The task is to find the pressure at which the density of GeSnN2 (I-42d) reaches 6.7 g/cm³, to within 0.1 g/cm³. Calculations with PBEsol in VASP are used to answer it. Runs are limited to 0, 4, 8 and 16 GPa, and no intermediate settings are available.

A first calculation at 0 GPa yields 6.4 g/cm³. It is known that pressure raises the density. As the present value is too low, the next run uses 4 GPa, which returns 6.7 g/cm³. This meets the target of 6.7 g/cm³ within tolerance. The search is complete after two runs.